Calculations with PBEsol (unnamed code) were run on one candidate after the other to find which of 12 crystals of space group P3m1 has a transverse speed of sound of 1.948 km/s, with a tolerance of 0.050 km/s. Listed below is the volume per atom for each candidate, as known from earlier calculations.

```
candidate,volume per atom (Å³)
GeSn2Se2S,23.93
Zn4SeS3,19.97
AlIn5N6,14.63
AlIn5As3N3,20.37
Mg2ZnCdSe4,25.68
BaSrPbF6,17.42
YGaN2,14.62
NiCuRu2,12.37
Zn2BeSe2S,19.58
Ta3WC2,13.26
Zn3CdTe2Se2,26.52
ZrWC,14.11
```

Since, for crystals of space group P3m1, a larger volume per atom has mostly been found together with a lower transverse speed of sound, this trend served as a guide for the choice.

The search opens with NiCuRu2, whose transverse speed of sound comes out at 3.095 km/s. As the value is above the target, Mg2ZnCdSe4 is chosen next for its larger volume per atom of 25.68 Å³, and it gives 1.920 km/s. This crystal is therefore the one sought, and the search ends here.